**Finding the strain along [001] under uniaxial stress that gives Cs3Rb2I3Br2 (I4/mmm) the wanted mean nearest-neighbour distance**

I wanted to find the strain along [001] under uniaxial stress at which Cs3Rb2I3Br2 (I4/mmm) had a mean nearest-neighbour distance of 3.6364 Å, to within 0.0020 Å, and ran PBEsol calculations in VASP 6.6.1 to find it. The set of settings open to calculation was 0, +0.8, +1.6 and +2.4 %, and nothing else.

Starting at 0 %, I got 3.5908 Å. Since stretching a crystal usually moves its atoms apart and the current value was too low, the next run went to +1.6 %. That run gave 3.6216 Å.

A straight line through the last two runs reached the target at about +2.37 %. The nearest available setting was +2.4 %, which gave 3.6370 Å. That was within the tolerance of the target, so the search stopped there.

For reference, these were all the runs, in the order they were done:

| strain (%) | mean nearest-neighbour distance (Å) |
|---|---|
| 0 | 3.5908 |
| 1.6 | 3.6216 |
| 2.4 | 3.6370 |